Which of 13 crystals of two elements has a density of 3.24 g/cm³, to within 0.30 g/cm³? To answer this, the density is calculated for individual candidates in turn, using revPBE+D3(BJ) in VASP 6.6.1.

The table below lists the known mean atomic mass for each candidate.

| candidate | mean atomic mass (u) |
|---|---|
| EuS (rock salt) | 92.0 |
| SnSe2 (P3m1) | 92.2 |
| RbBr (rock salt) | 82.7 |
| LaTe (rock salt) | 133.3 |
| TiB2 (P6/mmm) | 23.2 |
| SnS2 (CdI2 type) | 60.9 |
| HfO2 (fluorite) | 70.2 |
| BN (zinc blende) | 12.4 |
| PbTe (rock salt) | 167.4 |
| WO3 (P4/nmm) | 58.0 |
| CoO (rock salt) | 37.5 |
| InSe (R3m) | 96.9 |
| WC (Cmmm) | 97.9 |

Previous results for crystals of two elements suggest that a higher mean atomic mass is mostly accompanied by a higher density. The next candidate is chosen on this basis.

1. The first candidate is InSe, whose density comes out as 5.61 g/cm³.
2. To lower the result, the next crystal has a lower mean atomic mass: SnS2, at 60.9 u. Its calculation gives 4.68 g/cm³.
3. Since the result exceeds the target, the next candidate should have a lower mean atomic mass. This is CoO (37.5 u), which gives 6.65 g/cm³.
4. The result for CoO moved away from the target, contrary to the rule of thumb. This indicates that the mean atomic mass is not the sole factor. The search continues. Since the result exceeds the target, the next candidate should have a lower mean atomic mass. This is BN (12.4 u), which gives 3.53 g/cm³.

This is the crystal that was sought, and the search ends.